### Screening films that contain oxygen for a given value of minimum direct gap

The task is to find, among 12 films that contain oxygen, a crystal whose minimum direct gap lies within 0.10 eV of 2.84 eV. Candidates are calculated one after the other with r2SCAN in the unnamed code.

Earlier calculations give the following mean nearest-neighbour distance for each of the candidates.

| candidate | crystal structure | film | mean nearest-neighbour distance (Å) |
|---|---|---|---|
| MgO(11-20) | wurtzite | 8.3 Å | 1.93 |
| ThSiO4(110) | I4_1/amd | 7.6 Å | 1.75 |
| MgWO4(010) | P2/c | 5.8 Å | 1.84 |
| ZrGeO4(010) | Cmmm | 6.8 Å | 1.90 |
| TiWO5(100) | Pmn2_1 | 7.6 Å | 1.77 |
| ZrSeO(001) | P2_13 | 8.7 Å | 2.21 |
| CO2(100) | P4_12_12 | 6.0 Å | 1.29 |
| SrO2(100) | – | 10 Å, O at the surface | 1.82 |
| GaInO3(0001) | R-3 | 18.8 Å | 1.98 |
| Cs2O(11-20) | R-3m | 4.1 Å | 2.64 |
| VSbO4(100) | I-4m2 | 3.9 Å | 1.79 |
| AlGaTeO6(100) | P-42_1m | 4.6 Å | 1.80 |

Since earlier results for films that contain oxygen show that those with a larger mean nearest-neighbour distance mostly have a smaller minimum direct gap, the mean nearest-neighbour distance of each candidate offered a guide to where its minimum direct gap would lie.

The first candidate is CO2(100), and its minimum direct gap comes out as 5.45 eV.

This is above the target, and GaInO3(0001) is chosen next for its larger mean nearest-neighbour distance of 1.98 Å. It yields 2.34 eV.

According to a straight line through the last two results, a mean nearest-neighbour distance of about 1.87 Å should meet the target. The closest of the remaining crystals is ZrGeO4(010), with 1.90 Å, which gives 2.42 eV.

With the value too low, a candidate with a smaller mean nearest-neighbour distance follows. VSbO4(100), whose mean nearest-neighbour distance is 1.79 Å, gives 2.69 eV.

A straight line through the last two results puts the target at a mean nearest-neighbour distance of about 1.73 Å. Of the candidates left, ThSiO4(110) comes nearest (1.75 Å), and it gives 4.62 eV.

This is too high, so a crystal with a larger mean nearest-neighbour distance is next: TiWO5(100), whose mean nearest-neighbour distance is 1.77 Å. It gives 2.78 eV.

This matches the target of 2.84 eV, so the search stops with this crystal.